## Search for the share of Hf replaced by Ti that gives HfSe2 (Pca2_1) the wanted lattice parameter b

Using SevenNet with SevenNet-l3i5+D3(BJ), a series of runs for HfSe2 (Pca2_1) was made to locate the share of Hf replaced by Ti that gives a lattice parameter b of 6.2729 Å to within 0.0070 Å. Runs are restricted to 0, 25, 50, 75 and 100 %.

Starting at 0 %, the calculation yields 6.3766 Å.

At the outermost setting the value already exceeded the target, which leaves settings on one side only. Of these, 25 % is run next, with a result of 6.3414 Å.

From a straight line through the two most recent results, the target should be met at roughly 74 %. At 75 %, the nearest available setting, the result is 6.2715 Å.

The result meets the target of 6.2729 Å within the tolerance, which ends the search.